**Finding a crystal with a given formation energy among crystals that contain tantalum**

Our task is to find, among 16 crystals that contain tantalum, a crystal with a formation energy of −2.5474 eV/atom, within 0.1000 eV/atom. Each candidate is calculated in turn with PBE, using VASP. As a guide, the following table gives the known mean atomic mass of each candidate.

```
candidate    structure  mean atomic mass (u)
YTaO4            I-4m2                 55.64
Li3Ta2NbO9       P-3m1                 41.31
Ta2Ag        CdI2 type                156.59
Ta5CrN6          P-31m                 86.73
Sc2TaNbO8           C2                 40.98
HfTa4NbC2N4       P3m1                 89.60
TaInSe2          P-6m2                113.43
HfTaSi2Ge2          C2                 93.48
Na2TaNbO6           R3                 41.58
Ta3Al3C5      P6_3/mmc                 62.17
TaMoB4           P-6m2                 53.36
ZrTa2MoSi8        C222                 64.48
TaRuC2          P4/mmm                 76.51
TaPdGe          P4/nmm                120.00
TaNb5W6             Cm                145.71
TaNb2VSe8         Cmmm                 87.46
```

Within crystals that contain tantalum, earlier results show that a higher formation energy is mostly found together with a higher mean atomic mass, and we let this guide the choice.

1. For the first candidate, TaMoB4, the formation energy comes to −0.5430 eV/atom.
2. Since the result is too high, Li3Ta2NbO9 comes next. Its mean atomic mass of 41.31 u is lower. The calculation gives −2.5540 eV/atom.

That falls within the tolerance, so the search ends here with this crystal after two runs.